For Ba2ScCu3O7 (Pmmm), which pressure gives a lattice parameter b of 3.77 Å within 0.01 Å? Calculations with PBEsol in the unnamed code decide. Given: calculations can be carried out at 0, 2, 4 and 8 GPa and at no intermediate or further setting.

First result, at 0 GPa, is 3.82 Å. The value so far is too high. Since pressure usually shortens the lattice parameters, the next setting is 2 GPa, on the side this indicates. It gives 3.81 Å. A straight line through the last two runs reaches the target at about 10.0 GPa. The nearest available setting is 8 GPa, which gives 3.77 Å. This is close enough to the target, and the search ends here after three runs.